At which pressure does Zn3GaNi3Sb (Amm2) reach a volume per atom of 12.78 Å³, within 0.05 Å³? I worked this out with LDA calculations in CP2K 2026.2. The setup allows runs at 0, 4, 8 and 12 GPa, but not at any other setting.

The run at 8 GPa came first, with 12.48 Å³. With the current value too low, and given that pressure lowers the volume per atom, the sensible next step was 0 GPa. It produced 13.15 Å³. The last two runs, joined by a straight line, point to roughly 4.4 GPa. I used 4 GPa, the closest available, and it gave 12.78 Å³. This lands close enough to the target of 12.78 Å³, and the search ended after three runs.